## Choice of share of Ti replaced by Hf for a target volume per atom of TiTe (WC type)

Target: a volume per atom of 21.805 Å³ for TiTe (WC type), within 0.100 Å³. The share of Ti replaced by Hf is varied, and each run is calculated with r2SCAN+rVV10+SOC in the unnamed plane-wave code. The available settings are limited to 0, 33.3, 50, 83.3 and 100 %.

A first run at 100 % gives 23.125 Å³. With the value of the first run too high at the extreme setting, the search can proceed in one direction only. It continues with 83.3 %, giving 22.829 Å³.

By linear estimate from the last two runs, the target lies at about 26 %. The run at 33.3 %, the nearest setting available, gives 21.836 Å³. This lies within the tolerance, and the search is complete.